We ask what biaxial strain in the (0001) plane brings the mean nearest-neighbour distance of GaP (wurtzite) to 2.3745 Å, allowing a deviation of 0.0010 Å. The answer is sought through calculations with PBE in ABINIT 10.8.3. It should be kept in mind that the available settings are restricted to -1.5, -1, -0.5 and 0 %, and no calculation can be performed between or beyond them.

We begin at 0 %, where the calculation gives 2.3822 Å.
It is known that stretching a crystal usually moves its atoms apart. With the current value too high, this fixes the side on which the search must continue, and the run with -0.5 % returned 2.3742 Å.
With this value inside the tolerance, the search comes to an end.